**Identifying a crystal with a target mean nearest-neighbour distance among crystals of space group P4mm**

The task was to identify which of 13 crystals of space group P4mm has a mean nearest-neighbour distance of 2.680 Å within 0.020 Å. The mean nearest-neighbour distance was computed successively for individual candidates with PBE in VASP 6.6.1. The known values of the mean atomic mass for the candidates are given in the following table.

```
candidate   mean atomic mass (u)
BaSrZrNbO6                  50.5
Fe2Ni3Ag3                   76.4
ZnAl3FeNi3                  47.3
Ta3NbS10                    68.3
Zn4CdTe4Se                  96.3
Mn3GaFe3Ge                  59.3
Hf3TiCN3                    79.7
TiGaNiCu                    60.0
HfTi2Sn3O9                  51.6
Sr2ZrTiO6                   41.0
Cu2GeSbP                    70.5
TiAlNiIr                    81.4
LiBiSe2                     93.5
```

Earlier results establish a tendency within crystals of space group P4mm: those with a higher mean atomic mass mostly have a larger mean nearest-neighbour distance. The candidates were chosen with this in mind.

We began with Mn3GaFe3Ge, for which the mean nearest-neighbour distance is 2.564 Å. Since the result is too low, Ta3NbS10, whose mean atomic mass is higher at 68.3 u, was calculated next, giving 2.331 Å. The value for Ta3NbS10 departs further from the target, against the expected trend, so the mean atomic mass evidently does not determine the outcome alone. As the result falls short of the target, we turned to a crystal with a higher mean atomic mass, namely LiBiSe2 (93.5 u), which yields 2.693 Å. This crystal thus satisfies the target of 2.680 Å within the tolerance and is the one sought.